Which of 11 crystals that contain gallium has a bulk modulus of 222.16 GPa, to within 6.00 GPa? To answer this, candidates are calculated one after another with PET-OMat-S+D3(BJ), using UPET. The candidates and their volumes per atom, as known from earlier calculations, are summarised below.

| candidate | structure | volume per atom (Å³) |
|---|---|---|
| Ga3In2AsP4 | Imm2 | 22.797 |
| GaInSe2 | C2/m | 25.178 |
| Ga2AsP | Cm | 21.501 |
| Al3Ga4InN8 | R-3m | 9.495 |
| GaIn3Sb4 | P-43m | 33.436 |
| Al6GaAs7 | I-4m2 | 22.802 |
| Al2Ga3InN6 | Cm | 11.773 |
| YSc2GaN4 | Cm | 11.745 |
| AlGa3Te2Se2 | P3m1 | 27.152 |
| LiGa2AgS4 | I-42m | 20.184 |
| Al2Ga5InAs8 | Cm | 23.564 |

The choice among the candidates draws on earlier results for crystals that contain gallium, in which those with a larger volume per atom mostly have a lower bulk modulus.

The search started from Ga2AsP, for which the calculated bulk modulus is 74.37 GPa. The result lies below the target. Accordingly, Al3Ga4InN8 was selected, whose volume per atom of 9.495 Å³ is smaller. Its calculation yielded 222.57 GPa. This identifies the crystal sought, and no further candidates need to be examined.